**Finding the biaxial strain in the (0001) plane that gives Si6SnC7 (R3m) a chosen density**

At which biaxial strain in the (0001) plane does the density of Si6SnC7 (R3m) reach 4.11 g/cm³, within 0.01 g/cm³? Calculations with PBEsol in VASP answer this. For this question the available settings are -2, -1, 0, +1 and +2 %. No other values can be computed.

The result of the first run, at 0 %, is 3.97 g/cm³.

Here the value is too low, and stretching a crystal usually lowers its density. This points to -2 % as the next setting, which yields 4.11 g/cm³. This is within the tolerance of the target, so the search ends after two runs.